The goal is a minimum direct gap of 1.500 eV, within 0.100 eV. There are 12 crystals of three elements to choose from, and each is calculated with r2SCAN in the unnamed plane-wave code only when needed.

Below, the known mean atomic mass of each candidate is listed:

| candidate | mean atomic mass (u) |
|---|---|
| CaTiO3 (R-3) | 27.2 |
| Sr3Si2P4 (C2/c) | 49.2 |
| HfTiO4 (Cm) | 48.4 |
| LiBiO2 (R-3m) | 62.0 |
| GaAlN2 (Cm) | 31.2 |
| CuInS2 (I-42d) | 60.6 |
| MgZnTe2 (P3m1) | 86.2 |
| Y4S3O3 (P2/m) | 50.0 |
| Al5AsP4 (Imm2) | 33.4 |
| MgCr2O4 (I4_1/amd) | 27.5 |
| Si3GeO8 (P1) | 23.7 |
| Ba4MgO5 (I4/m) | 65.4 |

To pick the next candidate, we use a trend seen in earlier results for crystals of three elements: a higher mean atomic mass mostly comes with a smaller minimum direct gap.

1. Starting with Y4S3O3, the result is 1.206 eV.
2. Too low. A lower mean atomic mass is needed, so HfTiO4 (48.4 u) is next, giving 3.639 eV.
3. That is too high, so the next candidate should have a higher mean atomic mass: Sr3Si2P4, with 49.2 u. It gives 1.442 eV.

The search among the candidates therefore ends with this crystal, whose result lies within the tolerance.